### Screening of films with (10-10) faces by ionisation energy

Target: ionisation energy of 6.43 eV, within 0.08 eV, among 8 films with (10-10) faces. Method PBE+D3(BJ), program CP2K, one candidate per run. Relaxation of the structures had been done with PBEsol in advance.

Earlier calculations give the band gap of all candidates. They are collected in the following table.

```
candidate          crystal structure                    film  band gap (eV)
ZnTe(10-10)                 wurtzite                  14.8 Å           1.61
AlGa3In2N6(10-10)               P31m                   4.9 Å           0.76
SiC(10-10)                    P6_3mc         8.0 Å, H-capped           2.86
BaNaBi(10-10)                  P-62m                  14.8 Å           0.37
Ba3Cl5F(10-10)                     –  14 Å, F at the surface           4.91
Al2GaInO6(10-10)               P-3m1                  11.0 Å           1.67
AlN(10-10)                  wurtzite                  13.5 Å           2.71
Ge3Sn(10-10)                   P-3m1         7.2 Å, H-capped           0.65
```

In earlier results for films with (10-10) faces, the ionisation energy is mostly higher where the band gap is larger. This was taken as a guide for the search among films with (10-10) faces.

1. The search begins with BaNaBi(10-10), which gives 2.66 eV.
2. The value falls short of the target. A larger band gap is chosen, that of Ba3Cl5F(10-10) (4.91 eV), giving 6.85 eV.
3. To bring the value down, SiC(10-10) is calculated (band gap 2.86 eV, smaller): 4.90 eV.

End of search, target 6.43 eV. The band gap of the wanted crystal is placed between 2.86 eV and 4.91 eV by the results so far and by the guiding rule. None of the remaining candidates has a band gap in this interval. Of the crystals computed, Ba3Cl5F(10-10) came closest, with 6.85 eV.